We look for the biaxial strain in the (0001) plane that brings the band gap of Al2O3 (R-3c) to 6.007 eV, allowing a tolerance of 0.030 eV. The calculations use PBE in Quantum ESPRESSO. Calculations are available only at -3.6, -2.4, -1.2 and 0 %, so the answer has to be one of these settings.

At 0 %, the starting point, the result is 5.793 eV. The first run used a setting at the end of the available range, and its result was too low. Only settings on one side therefore remain, and the next to try is -2.4 %, which gives 6.207 eV.

The linear estimate from the last two runs is about -1.2 %. The nearest setting we can use is -1.2 %, giving 6.018 eV. The result is therefore acceptable and no further runs are needed.